For Gd2SeO2 (P-3m1), the task is to find the strain along [0001] under uniaxial stress at which the band gap equals 2.02 eV to within 0.01 eV. The runs below are SCAN calculations done in VASP 6.6.1. The crystal structures were relaxed beforehand with PBEsol, a different method from the one used for these calculations. The set of allowed settings is limited to -0.75, 0, +0.75 and +1.5 %.

The search begins with a run at +0.75 %, which gives 2.07 eV. The result lies too high. One point alone does not show the trend, so we add a run at −0.75 %, which yields 2.16 eV. If we draw a straight line through the last two results, it meets the target at roughly +1.58 %. We use the closest setting, +1.5 %, and obtain 2.02 eV. This is within the tolerance, so the search ends after three runs.